**Which of the films that contain arsenic has the wanted electron affinity**

Among 12 films that contain arsenic, one is sought whose electron affinity lies within 0.040 eV of 4.236 eV. Candidates are calculated one after the other, using AM05 in SIESTA. PBE was used for the preceding structure relaxation. Below is the band gap for every candidate. These values were calculated earlier.

```
candidate	crystal structure	film	band gap (eV)
Al5As3P2(11-20)	R3m	8.0 Å	1.21
GaInAsP(010)	Pmc2_1	21.5 Å	0.66
Ga3SbAs2(11-20)	P3m1	6.3 Å	0.34
AlGa2InAs4(11-20)	R3m	4.1 Å	1.83
Ga3AlAs4(010)	Cm	4.1 Å	1.80
Ga3B2SbAs4(11-20)	R3m	7.7 Å	0.92
In5AsP4(11-20)	R3m	4.2 Å	1.90
Al4SbAs2P(11-20)	R3m	10.2 Å	0.47
In3As2P(11-20)	P3m1	8.6 Å	1.05
Al3AsP2(11-20)	P3m1	5.9 Å	0.28
AlGaSbAs(11-20)	R3m	4.2 Å	1.62
Ga2InSbAs2(11-20)	P3m1	4.3 Å	1.46
```

The choice is guided by earlier results for films that contain arsenic. In these, a larger band gap mostly comes with a smaller electron affinity.

First candidate: In5AsP4(11-20), with an electron affinity of 3.316 eV.

The result is below the target. The next candidate should have a smaller band gap. Ga3B2SbAs4(11-20), at 0.92 eV, gives 3.911 eV.

The last two points, joined by a straight line, reach the target near a band gap of 0.38 eV. Ga3SbAs2(11-20) is the nearest candidate left (0.34 eV). It gives 4.456 eV.

A straight line through the last two results puts the target at a band gap of about 0.57 eV. Of the candidates left, GaInAsP(010) comes nearest, with 0.66 eV. It gives 4.061 eV.

Linear estimate from the last two results: band gap of about 0.52 eV. Nearest remaining candidate: Al4SbAs2P(11-20), at 0.47 eV. Result: 4.343 eV.

Search closed without a match after five runs. The results so far and the search rule put the wanted band gap between 0.47 eV and 0.66 eV. No untried candidate has a band gap in that interval. The closest result was that of Al4SbAs2P(11-20), at 4.343 eV.